The aim is to find the pressure for which ZrHfCl8 (P2) has a mean nearest-neighbour distance of 2.35 Å, to within 0.01 Å. Calculations with PBE+D3(BJ), carried out in VASP, serve this purpose. Results can be obtained at 0, 2, 4 and 8 GPa, and at no other settings.

A first calculation is carried out at 0 GPa and returns 2.39 Å. The result so far is too high. The relation that pressure usually brings the atoms closer together determines the side on which the search continues, and the calculation at 2 GPa yields 2.38 Å. According to a linear estimate from the last two runs, the target lies at about 8.0 GPa. The calculation is carried out at 8 GPa, the nearest available setting, and produces 2.35 Å. The target is thereby reached within the tolerance, and the search closes after three runs.

All of the runs are collected below, in the sequence in which they were made.

<table>
<tr><th>pressure (GPa)</th><th>mean nearest-neighbour distance (Å)</th></tr>
<tr><td>0</td><td>2.39</td></tr>
<tr><td>2</td><td>2.38</td></tr>
<tr><td>8</td><td>2.35</td></tr>
</table>